# Screening crystals that contain silicon for a crystal with a given elastic constant C11

To find a crystal among 9 crystals that contain silicon whose elastic constant C11 is 132.98 GPa, within 9.00 GPa, we run AM05 calculations in SIESTA 5.4.2 for one candidate at a time.

For each candidate the formation energy is already known from earlier calculations. These values are collected below.

| candidate | structure | formation energy (eV/atom) |
|---|---|---|
| ZnSiN2 | P3m1 | -0.73 |
| TaNiSi | half-Heusler | -0.37 |
| TiSiO4 | I-4m2 | -2.82 |
| SiCO4 | F-43m | -1.65 |
| NbNiSi | half-Heusler | -0.41 |
| VCoSi | half-Heusler | -0.60 |
| LiAlSi | half-Heusler | -0.16 |
| Li2SiN2 | I4/mmm | -0.41 |
| MoSiAs | P4/nmm | -0.33 |

In earlier results for crystals that contain silicon, the formation energy and the elastic constant C11 mostly move in opposite directions, those with a higher formation energy having a lower elastic constant C11. We follow this trend in choosing. For TiSiO4, the first candidate, the result is 388.18 GPa. The value lies above the target, so the next candidate should have a higher formation energy. We choose ZnSiN2 (-0.73 eV/atom) and obtain 320.98 GPa. Since the result is too high, we move to LiAlSi, whose formation energy of -0.16 eV/atom is higher. Its result is 132.00 GPa. This settles the question: LiAlSi gives 132.00 GPa, close enough to 132.98 GPa, after three runs.